## Finding a given longitudinal speed of sound within crystals that contain aluminium

Among 8 crystals that contain aluminium, one with a longitudinal speed of sound of 8.80 km/s, within 0.10 km/s, is sought. Each candidate gets a separate LDA calculation in CP2K 2026.2. For guidance, the mean atomic mass of each candidate is given here.

| candidate | mean atomic mass (u) |
|---|---|
| AlGa2N3 (I-4m2) | 34.7 |
| Al3SbAsP (P3m1) | 51.4 |
| Al2In2SbP3 (Pm) | 62.3 |
| ScAlN2 (P-4m2) | 25.0 |
| Al3SbAs2 (P3m1) | 58.8 |
| AlB3As2P2 (Fmm2) | 33.9 |
| Al2Ga2SbP3 (Pm) | 51.0 |
| Sc3AlN4 (Pm-3m) | 27.2 |

In earlier results for crystals that contain aluminium, those with a higher mean atomic mass mostly have a lower longitudinal speed of sound. The choice of candidate follows this trend.

Candidate one is Al2In2SbP3, at 5.14 km/s. Since the result lies below the target, AlGa2N3 comes next, with a lower mean atomic mass of 34.7 u. Its value is 8.16 km/s. By a linear estimate from the last two results, the target lies near a mean atomic mass of 28.9 u. The closest candidate left is Sc3AlN4 (27.2 u), which yields 10.30 km/s. A straight line through the last two results puts the target at a mean atomic mass of about 32.5 u. Of the remaining candidates, AlB3As2P2 comes nearest, at 33.9 u, and gives 8.17 km/s. The search ends without a match. The results so far and the rule that guided the search indicate that the wanted crystal should have a mean atomic mass between 27.2 u and 33.9 u, but no untried candidate falls in that range. The closest result was that of AlB3As2P2, at 8.17 km/s.